Which biaxial strain in the (100) plane gives Zn2TeSe (P-4m2) an in-plane stress of -1.1 GPa within 0.1 GPa? Runs with PET-MAD-S 1.6 in UPET answer this. Only the settings -1, -0.5, +0.5 and +1 % are available for runs.

Run 1 at +0.5 %: 0.5 GPa. -1 % comes next, because the value is too high and more stretching needs more tensile stress. It yields -1.1 GPa. That matches -1.1 GPa within tolerance, and the search stops here, after two runs.